Which of 9 crystals of space group Pm that contain iodine has a band gap of 0.75 eV, within 0.10 eV? We calculate the band gap for one candidate at a time, with r2SCAN in VASP. All structures are first relaxed with PBEsol. Only then do we compute the values.

We already know the mean atomic mass for each candidate:

```
candidate	mean atomic mass (u)
Cs2Mg2I3Cl3	80.1
Sb4Se3SI4	105.3
Cs2Ag4IBrCl4	87.2
Ag3AuHg4Te4I4	146.3
AgAu3Hg4Te4I4	157.4
Li4H8I2BrClO4	23.4
Cs2Mg2I3Br2Cl	89.0
Ba2SrPbI2Cl2F4	80.8
Li4H8IBr2ClO4	21.1
```

Earlier data on crystals of space group Pm that contain iodine show a trend. Those with a higher mean atomic mass mostly have a smaller band gap. We let this trend guide the search.

1. The first candidate is Li4H8I2BrClO4. Its band gap comes out as 4.80 eV.
2. Above the target. Next comes Ag3AuHg4Te4I4, with a higher mean atomic mass of 146.3 u. It gives 1.16 eV.
3. The result lies above the target. The next candidate needs a higher mean atomic mass. We take AgAu3Hg4Te4I4 (157.4 u) and get 0.69 eV.

This crystal fits the target of 0.75 eV. We end the search here.